### Identifying a crystal with a required mean nearest-neighbour distance among crystals that contain cadmium

Which of 14 crystals that contain cadmium has a mean nearest-neighbour distance of 2.6771 Å within 0.0400 Å? To answer this, candidates were calculated one after another using PET-MAD-S 1.6 as implemented in UPET 0.3.1. For all candidates, the mean atomic mass is available beforehand, as listed below.

```
candidate	structure	mean atomic mass (u)
Cd2HgSe3	P3m1	110
Li2MgCd	P6_3/mmc	38
Zn3Cd3Se2S4	P3m1	68
MgCd3Se2S2	Cm	73
Cd2AsI	R-3m	107
Cd3TeO6	P2_1/c	56
SrCaCd4Sb4	C2/m	106
Cd4SiGeO8	P2/m	48
MgCdC2S6	R-3	35
CdAu2SnTe4	I-42m	142
ZnCd4S5	Imm2	68
ZnCdSeS	Pmm2	72
Zn3CdSeS3	Cm	60
MgCd5S6	P3m1	65
```

Earlier results for crystals that contain cadmium show that those with a higher mean atomic mass mostly have a larger mean nearest-neighbour distance, and this trend was used to guide the choice of candidates. The calculation for Cd4SiGeO8, the first candidate, gives 1.9751 Å. Since the result is too low, a candidate with a higher mean atomic mass was selected, namely Cd2HgSe3 (110 u), which gives 2.6609 Å. Its value matches the target of 2.6771 Å within the tolerance, so this is the crystal being looked for.